**Search over pressure for the target effective hole mass of ZnSiN2 (R3m)**

This entry tracks a search for the pressure that brings the effective hole mass of ZnSiN2 (R3m) to 0.725 mₑ, within 0.004 mₑ, using LDA calculations in VASP 6.6.1. Structures were relaxed with r2SCAN first, and the properties were then calculated on those fixed structures with a different method. Bear in mind that we can only look at 0, 5, 10 and 15 GPa, since those are the settings for which runs can be done here.

A first calculation at 0 GPa yields 0.638 mₑ. The first run sat at one end of the available settings and its value came out too low. That leaves only the settings on one side, so the next run uses 5 GPa, which gives 0.673 mₑ.

Still short of the target, though in the right direction. A run further along, at 10 GPa, yields 0.701 mₑ. A straight line through the last two runs reaches the target at about 14.3 GPa. The nearest available setting is 15 GPa, which gives 0.724 mₑ. At 15 GPa the result is 0.724 mₑ, close enough to 0.725 mₑ. The search took four runs.